Among 12 crystals that contain phosphorus, a crystal with a minimum direct gap of 3.5 eV within 0.2 eV is sought. The candidates are calculated one after another with PBE+D3(BJ) in CP2K. The geometries used here had been obtained beforehand by relaxation with PBEsol. For all candidates the mean atomic mass is available beforehand, as given below.

| candidate | structure | mean atomic mass (u) |
|---|---|---|
| BP | zinc blende | 20.9 |
| AlGa2As2P | Pm | 57.9 |
| Ga4SbAs2P | P-42m | 72.7 |
| Al5InAs3P3 | P1 | 47.3 |
| Ga5As3P2 | R3m | 63.5 |
| Al2AsP | Cm | 40.0 |
| LuPO4 | P6_222 | 45.0 |
| AlGaInP3 | P3m1 | 50.7 |
| B4SbAs2P | P-42m | 43.2 |
| B2SbP | R3m | 43.6 |
| GaInP2 | Pmn2_1 | 61.6 |
| LuPO4 | P6_422 | 45.0 |

Among crystals that contain phosphorus, a higher mean atomic mass has been found in earlier results to go mostly with a smaller minimum direct gap, and the selection was guided accordingly.

1. The search is begun with Al2AsP, giving 1.7 eV.
2. This result is too low, so a crystal with a lower mean atomic mass is taken next: BP, with a mean atomic mass of 20.9 u. It gives 3.5 eV.

This crystal is therefore the one that was sought, and the search was concluded after two runs.